## Dependence of the mean nearest-neighbour distance of In2SbP (P3m1) on pressure

Calculations with GPAW at the LDA level are used to find the pressure at which In2SbP (P3m1) has a mean nearest-neighbour distance of 2.590 Å ± 0.002 Å. Calculations are available only at 0, 1, 2, 3 and 4 GPa.

The first run, at 3 GPa, gives 2.551 Å. 1 GPa is chosen next. The value so far is too low, and pressure usually brings the atoms closer together. The run with 1 GPa gives 2.576 Å. A straight line through the last two runs reaches the target at about −0.1 GPa. The nearest available setting is 0 GPa, which gives 2.590 Å. The result matches 2.590 Å within the tolerance. The search ends after three runs.

Each run is given below, in the sequence in which it was carried out.

```
pressure (GPa),mean nearest-neighbour distance (Å)
3,2.551
1,2.576
0,2.590
```